For V2WCN2 (Amm2), the density is to reach 9.25 g/cm³, within 0.03 g/cm³. The biaxial strain in the (001) plane needed for this is found with PBEsol calculations in the unnamed code. Runs are available only at 0, +1.5, +3 and +4.5 %.

A first run is made at 0 %. The result is 9.91 g/cm³. So far the value is too high. It is known that stretching a crystal usually lowers its density. The search therefore moves to +1.5 %, which gives 9.69 g/cm³. A linear estimate from the last two runs puts the target near +4.5 %. The closest available setting is +4.5 %, which gives 9.26 g/cm³. With this, the target is reached. Three runs were needed in total.